## Looking among crystals that contain phosphorus for one with a given minimum direct gap

Here the task is to pick, out of 11 crystals that contain phosphorus, one whose minimum direct gap is 2.07 eV, within 0.08 eV. Each candidate is run separately with G0W0@PBE in VASP. Before these runs, all structures were relaxed with LDA.

For all candidates, the mean atomic mass is known beforehand:

| candidate | mean atomic mass (u) |
|---|---|
| InP (wurtzite) | 72.9 |
| AlB3P4 (P-43m) | 22.9 |
| Ga4AsP3 (Amm2) | 55.8 |
| GaAlP2 (P3m1) | 39.7 |
| GaP (wurtzite) | 50.3 |
| Ga2AsP (P-4m2) | 61.3 |
| In4AsP3 (Pmm2) | 78.4 |
| GaInP2 (P3m1) | 61.6 |
| AlP (zinc blende) | 29.0 |
| GaP (zinc blende) | 50.3 |
| AlP (wurtzite) | 29.0 |

To pick the next candidate, it helps that earlier results for crystals that contain phosphorus show the minimum direct gap mostly falling as the mean atomic mass rises: a higher mean atomic mass tends to mean a smaller minimum direct gap. I began with AlP (wurtzite) and got a minimum direct gap of 3.43 eV. Too high. Moving to a higher mean atomic mass, the next candidate is Ga4AsP3 at 55.8 u, giving 2.06 eV. Close enough: this is the crystal that was wanted.